Among 8 films that contain magnesium, one with an ionisation energy of 4.8 eV is sought. The tolerance is 0.1 eV. Candidates are calculated one after the other with r2SCAN+rVV10 in VASP. All structures had first been relaxed with r2SCAN. Earlier calculations give the band gap of each candidate. The table lists them.

```
candidate        crystal structure                    film  band gap (eV)
MgSiN2(11-20)                 R-3m                   8.5 Å           2.87
MgBeHgS3(11-20)               P3m1                   7.7 Å           2.29
MgZn4S5(11-20)                 R3m                   7.8 Å           3.21
MgCd2C3N6(010)                C2/m                  15.5 Å           2.57
MgSe(11-20)                      –  8 Å, Se at the surface           3.47
MgPbS2(010)                   Pmmn                  17.1 Å           1.75
Mg4PBr5(10-10)               P-62m                  13.6 Å           2.85
MgZnO2(11-20)                 P3m1                   8.2 Å           2.57
```

Earlier results cover films that contain magnesium. In them, a higher ionisation energy usually accompanies a larger band gap. That trend guides which candidate comes next.

First candidate: Mg4PBr5(10-10). The calculation gives 5.8 eV. The result is above the target. So a crystal with a smaller band gap comes next: MgBeHgS3(11-20), at 2.29 eV. It yields 6.0 eV. For MgBeHgS3(11-20), the value went the wrong way. The rule of thumb failed here. The band gap alone does not decide. The search continues. Since the value is too high, the next candidate should have a smaller band gap. We chose MgPbS2(010), with 1.75 eV, and found 4.7 eV. This is the crystal sought. The search is complete.